Take 12 crystals that contain zinc. We're looking for a shear modulus of 13.9 GPa, to within 1.0 GPa. We compute one candidate at a time, with PET-MAD-S 1.6 in UPET.

Each candidate has a known mean nearest-neighbour distance from earlier calculations. They are listed below.

| candidate | mean nearest-neighbour distance (Å) |
|---|---|
| Zn3Ag3Au2 (P4mm) | 2.736 |
| ZnCdC2N4 (R-3m) | 1.488 |
| Zn3CdSeS3 (Pm) | 2.372 |
| CsZnF3 (cubic perovskite) | 2.281 |
| MgZnF4 (Cmmm) | 1.993 |
| La2MgZn (P4/mmm) | 3.348 |
| ZnCdSi2As4 (I-4) | 2.411 |
| Sr2ZnPt (R3m) | 2.889 |
| Zn3Te2Se (I-4m2) | 2.564 |
| Zn2Cd2TeSe3 (Pmm2) | 2.540 |
| ZnSiN2 (P2_1/c) | 1.797 |
| Li2ZnAl (F-43m) | 2.675 |

Earlier results for crystals that contain zinc show a pattern. Those with a larger mean nearest-neighbour distance mostly have a lower shear modulus. We use that to pick the next candidate.

1. Let's begin with ZnCdSi2As4. We get 38.8 GPa.
2. The value is too high, so we move to a larger mean nearest-neighbour distance. We take Zn3Ag3Au2 (2.736 Å) and get 24.5 GPa.
3. The straight line through the last two results hits the target near 2.977 Å in mean nearest-neighbour distance. Of the crystals left, Sr2ZnPt is nearest, with 2.889 Å. It comes out at 15.3 GPa.
4. Above target. Next is La2MgZn, whose mean nearest-neighbour distance is larger, at 3.348 Å. We get 14.2 GPa.

That matches 13.9 GPa. This is the one. It took four runs.